Target: an in-plane stress of 7.9 GPa within 0.9 GPa for Fe4Si3Ge (R3). Variable: biaxial strain in the (0001) plane. Calculations: PBEsol, GPAW. Given: calculations can be carried out at -2, -1, +1 and +2 % and at no intermediate or further setting.

At -1 %, the first run gives -4.8 GPa. The value so far is too low. Since more stretching needs more tensile stress, the next setting is +1 %, on the side this indicates. It gives 4.4 GPa. The linear estimate is about +1.8 %, and the nearest setting available is +2 %. It gives 8.5 GPa. That meets the target of 7.9 GPa within the tolerance, so no further run is needed.